We search 9 crystals that contain potassium for a volume per atom of 30.2 Å³ within 0.7 Å³. The volume per atom of each candidate is calculated separately with PBEsol+D3(BJ) in SIESTA. The candidates and their known mean atomic masses are listed below.

| candidate | mean atomic mass (u) |
|---|---|
| Rb2KAsF6 (Fm-3m) | 40 |
| KMgSb (P4/nmm) | 62 |
| KSbF6 (Fm-3m) | 34 |
| KCdCO3F (P-6m2) | 33 |
| KClO3 (P2_1/m) | 25 |
| KBiS2 (R-3m) | 78 |
| KLiBi2O6 (R3) | 56 |
| KCd4P3 (R-3m) | 73 |
| KLaTe2 (R-3m) | 108 |

Earlier results for crystals that contain potassium show that those with a higher mean atomic mass mostly have a larger volume per atom. This guides the choice among the candidates.

The first calculation, for KCd4P3, gives 22.6 Å³. This result is too low, so the next candidate should have a higher mean atomic mass. It is KLaTe2, with a mean atomic mass of 108 u, and gives 35.6 Å³. Too high a result calls for a lower mean atomic mass. The candidate KBiS2, at 78 u, gives 25.9 Å³. The search ended without a match after three runs. Based on the results so far and the search rule, the sought crystal should have a mean atomic mass between 78 u and 108 u. None of the untried candidates falls in this range. The closest result was that of KBiS2, with 25.9 Å³.